Which biaxial strain in the (0001) plane gives Si2GeSnO8 (P3) the wanted volume per atom

For Si2GeSnO8 (P3), the biaxial strain in the (0001) plane is varied until the volume per atom comes within 0.04 Å³ of 18.02 Å³. All runs use r2SCAN in VASP. The choice of setting is limited to 0, +0.8, +1.6 and +2.4 %.

At 0 %, the first result is 17.80 Å³.

The value so far is too low. It is known that stretching a crystal usually gives it more volume. The next setting is therefore +1.6 %. It gives 18.29 Å³.

A linear estimate from the last two runs puts the target near +0.72 %. The run is made at +0.8 %, the closest available setting. The result is 18.05 Å³.

The result meets the target within the tolerance. No further runs are needed.